The aim is to find the biaxial strain in the (001) plane at which YB6 (Pm-3m) has a mean nearest-neighbour distance of 1.8331 Å, within 0.0030 Å. The runs use PET-MAD-S 1.6 in UPET 0.3.1. The possible settings are 0, +1.5, +3 and +4.5 %. Values between them were not calculated.

The first run is made at 0 %. The result is 1.8138 Å. The result so far was too low. Since stretching a crystal usually moves its atoms apart, the next run used +3 %. It gave 1.8521 Å.

A linear estimate from the last two runs puts the target near +1.5 %. The closest setting is +1.5 %, which gives 1.8328 Å. The value is within the tolerance of the target, so the search stopped.